**Finding the biaxial strain in the (001) plane at which Ge (P4_32_12) attains a chosen mean nearest-neighbour distance**

This section concerns the biaxial strain in the (001) plane needed for the mean nearest-neighbour distance of Ge (P4_32_12) to reach 2.500 Å, within a tolerance of 0.002 Å. I ran PBEsol calculations in GPAW at successive settings. Calculations can be carried out only at the following settings: -0.5, 0, +0.5 and +1 %.

I started the search at 0 %, which gave 2.487 Å. The value obtained so far was too low. Since stretching a crystal usually moves its atoms apart, I chose +0.5 % as the next setting, which gave 2.495 Å. The last two runs, joined by a straight line, point to about +0.81 %. At +1 %, the closest available setting, I obtained 2.503 Å. For the adjacent settings +0.5 % and +1 %, the results enclose 2.500 Å but remain outside the tolerance. I found the closest agreement for +1 %, with 2.503 Å. Linear interpolation between +0.5 % and +1 % suggests that the target corresponds to about +0.81 %.